We search 10 crystals that contain nickel for a maximum zone-centre phonon frequency without LO shift of 340.8 cm⁻¹ within 6.0 cm⁻¹, calculating each candidate separately with PBEsol in the unnamed code.

The table below shows the mean nearest-neighbour distance of each candidate, as found in earlier calculations.

| candidate | mean nearest-neighbour distance (Å) |
|---|---|
| Ni3Sn2Te2 (R-3m) | 2.5671 |
| GaNi5As (P4/mmm) | 2.3625 |
| NiPdGe (Pmn2_1) | 2.4188 |
| Ti2Ni (P-3m1) | 2.5666 |
| ScZnNi (Cmcm) | 2.5400 |
| NiCuPd4Sn2 (Pmmm) | 2.6836 |
| AlGaNi2 (Heusler) | 2.4816 |
| NiIrSi2 (Pmc2_1) | 2.3244 |
| Ni4Sn2BiSb (I4/mmm) | 2.5812 |
| CoNiSn2 (P4/mmm) | 2.6959 |

In earlier results, crystals that contain nickel whose mean nearest-neighbour distance is larger mostly show a maximum zone-centre phonon frequency without LO shift that is lower. The choice of candidates relies on this. We start with ScZnNi, whose maximum zone-centre phonon frequency without LO shift comes out as 249.0 cm⁻¹. That is too low, so the next candidate has a smaller mean nearest-neighbour distance: GaNi5As, at 2.3625 Å. It gives 314.7 cm⁻¹. The result falls short of the target. We pick NiIrSi2, with a smaller mean nearest-neighbour distance of 2.3244 Å, and obtain 437.3 cm⁻¹. The search ends without a match. The results so far and the rule that guides the search indicate that the wanted crystal should have a mean nearest-neighbour distance between 2.3244 Å and 2.3625 Å, but no untried candidate falls in that range. The closest result is that of GaNi5As, at 314.7 cm⁻¹.